This search seeks the biaxial strain in its plane for which ZrBrN (single layer) has a minimum direct gap of 2.09 eV, with a tolerance of 0.02 eV. Each run is an r2SCAN+rVV10 calculation performed in VASP. All structures were first relaxed using LDA, and the present calculations were performed on these relaxed structures. Within this study, a crystal can be evaluated at -2, -1, 0, +1 and +2 % only.

At 0 %, the initial calculation yields 2.25 eV. As the result exceeds the target and its dependence on the setting is not yet known, a second point is taken at -1 %, which gives 2.35 eV. Drawing a straight line through the two most recent points, one expects the target at roughly +1.6 %. The run at +2 %, the nearest available setting, gives 2.05 eV. Between 0 % and +2 % the target must be crossed. The next calculation is accordingly placed at +1 % and gives 2.15 eV. The settings +1 % and +2 % are neighbours, and the target of 2.09 eV lies between their results, but neither result is within the tolerance. The closer of the two is +2 %, with 2.05 eV. A linear interpolation between them reaches the target at about +1.6 %.